Selection of a crystal with a target Debye temperature from crystals that contain barium

The aim is to identify which of 11 crystals that contain barium has a Debye temperature of 460.7 K within 10.0 K. Candidates are calculated one after another with SevenNet-l3i5 in SevenNet 0.13.0. Before the search, the mean atomic mass of each candidate is already available, as shown in the following table.

```
candidate            mean atomic mass (u)
Ba2TiWO6 (P4/mmm)                   60.24
Ba2AlAs (Amm2)                      94.14
Ba2ZrTiO6 (Fm-3m)                   50.97
BaZrAl2O6 (P4/mmm)                  37.85
Ba3SrCl4F4 (I4mm)                   59.78
Ba2HfPbO6 (P4/mmm)                  75.63
Ba6Na2BiSbO12 (R-3)                 63.30
Ba2ZrPbO6 (P4/mmm)                  66.91
BaCaNb2O6 (P4/mmm)                  45.92
Ba3SrZr4O12 (Pm)                    52.82
Ba2TiPbO6 (P4/mmm)                  62.57
```

Earlier results for crystals that contain barium show that those with a higher mean atomic mass mostly have a lower Debye temperature. This is used to guide the choice of candidates.

The search starts with Ba2TiPbO6, which gives 443.8 K.

This result is below the target, so a crystal with a lower mean atomic mass is taken next: Ba2TiWO6, whose mean atomic mass is 60.24 u. It gives 433.1 K.

The result for Ba2TiWO6 moved away from the target, contrary to the rule of thumb, which shows that the mean atomic mass is not the only factor. The search is continued. A lower mean atomic mass is sought in the next candidate because the last result lies below the target. This leads to Ba3SrCl4F4, with 59.78 u, which gives 225.4 K.

The calculation of Ba3SrCl4F4 does not follow the rule of thumb, as the result moved away from the target. Other factors besides the mean atomic mass are thus involved, and the search continues. A lower mean atomic mass is sought in the next candidate because the last result lies below the target. This leads to BaZrAl2O6, with 37.85 u, which gives 638.2 K.

A linear estimate from the last two results places the target near a mean atomic mass of 47.28 u. The closest remaining candidate is BaCaNb2O6, at 45.92 u, which yields 467.1 K.

This crystal is therefore accepted as the one looked for, and the search is concluded.